This section looks for the pressure at which the density of ScAl2 (cubic Laves) comes to 3.15 g/cm³ (to within 0.01 g/cm³). The calculations use PBEsol in VASP. A run may be requested at 0, 2.5, 5 and 10 GPa, but not at any other setting.

At 10 GPa, the starting point, the result is 3.37 g/cm³.

The value so far is too high. Since pressure raises the density, the next setting to try is 2.5 GPa, which gives 3.16 g/cm³. The value lies inside the tolerance, so the search finishes with two runs.